For ZnTe (zinc blende), we search for the strain along [111] under uniaxial stress that gives a minimum direct gap of 1.124 eV within 0.008 eV. The runs use PBE in GPAW. Calculations are available only at 0, +1, +2 and +3 %.

The search begins at +3 %, with a result of 0.960 eV. The search began at an end of the available settings. That result falls short of the target. The next candidate is +1 %, on the only side left. It yields 1.072 eV. Drawing a straight line through the last two results points to about +0.1 %. At the nearest setting, 0 %, the result is 1.124 eV. The tolerance is met, and the search ends here.